# Which pressure gives CrSi2 (P6_222) the lattice parameter c we want

What pressure puts the lattice parameter c of CrSi2 (P6_222) at 6.2795 Å? Within 0.0020 Å is good enough. We try settings one by one with rSCAN in VASP. We can't pick any setting we like. We can run at 0, 1.5, 3 and 4.5 GPa, and only there.

Let's begin at 0 GPa. We get 6.3181 Å. Our value is too high. Because pressure usually shortens the lattice parameters, the next step is 1.5 GPa. It gives 6.3053 Å.

Draw a straight line through the last two runs. It hits the target at about 4.5 GPa. The nearest setting we can use is 4.5 GPa. There we get 6.2802 Å. That is close enough to 6.2795 Å. The search is done after three runs.